The target is an estimated Vickers hardness of 4.1 GPa, with a tolerance of 0.1 GPa, among 11 crystals that contain indium. Each candidate is calculated separately with MACE-MPA-0 in MACE. Earlier calculations give the formation energy for every candidate, listed below.

| candidate | structure | formation energy (eV/atom) |
|---|---|---|
| GaIn3Sb4 | Pmm2 | −0.126 |
| In4As3P | P-43m | −0.243 |
| Ga3In3As4P2 | C222 | −0.287 |
| Al3In2As5 | Imm2 | −0.370 |
| In6Sb5As | Cm | −0.132 |
| GaIn2P3 | P3m1 | −0.267 |
| In6As4PN | Pm | −0.126 |
| Ga4In4Sb3As5 | P3m1 | −0.206 |
| Al3GaIn4P8 | P3m1 | −0.378 |
| GaInN2 | P3m1 | −0.187 |
| In3SbAsP | Cm | −0.185 |

Among crystals that contain indium, a higher formation energy has mostly gone with a lower estimated Vickers hardness in earlier results, so the next candidate is chosen accordingly.

For In3SbAsP, the first candidate, the result is 3.0 GPa. The last result lies below the target. Going to a lower formation energy, the choice is In4As3P with −0.243 eV/atom, giving 3.4 GPa. The straight line through the two most recent results crosses the target at a formation energy of about −0.344 eV/atom. Al3In2As5, at −0.370 eV/atom, is the closest candidate left and gives 4.2 GPa. That matches the target within the tolerance, so the search stops with this crystal.